Screening crystals that contain magnesium by band gap

We look for a band gap of 2.59 eV, to within 0.10 eV, among 12 crystals that contain magnesium, calculating the candidates one by one with PBEsol in VASP 6.6.1. The table below gives the formation energy for each candidate, as obtained in earlier calculations.

| candidate | structure | formation energy (eV/atom) |
|---|---|---|
| Ca3Mg5C16 | Fmmm | 0.354 |
| MgCo3C | Pm-3m | -0.118 |
| MgRh6P4 | P-6m2 | -0.812 |
| Mg3ZnO4 | P4/mmm | -2.467 |
| MgGa4CdO8 | F-43m | -1.982 |
| Mg4WSiO8 | P3m1 | -2.407 |
| Mg2Cd2TeSe3 | C2 | -0.806 |
| MgSi2B2 | Pnnm | 0.151 |
| MgSn2SeS2 | I4/mmm | -0.714 |
| MgCuBi | P4/nmm | -0.085 |
| MgHfO3 | R3c | -3.305 |
| MgTiAl2O6 | R-3 | -3.009 |

For crystals that contain magnesium, earlier results suggest that the band gap is mostly smaller where the formation energy is higher. We let this guide the search.

Our first choice is MgGa4CdO8. Its band gap is 2.29 eV. Too low, so we move to a lower formation energy and try Mg4WSiO8 (-2.407 eV/atom). Its result is 0.00 eV. The rule of thumb fails for Mg4WSiO8, whose result lies further from the target. So the formation energy is not all that counts. We continue. To bring the result up, we choose MgHfO3, whose formation energy is lower at -3.305 eV/atom. The calculation gives 5.20 eV. From the last two results, a straight line reaches the target at a formation energy of about -2.854 eV/atom. We take MgTiAl2O6 (-3.009 eV/atom), the nearest remaining candidate, and get 3.20 eV. The result is above the target, so we pick a crystal with a higher formation energy. Mg3ZnO4, at -2.467 eV/atom, gives 2.55 eV. At 2.55 eV, the value for Mg3ZnO4 meets the target of 2.59 eV, and we stop after five runs.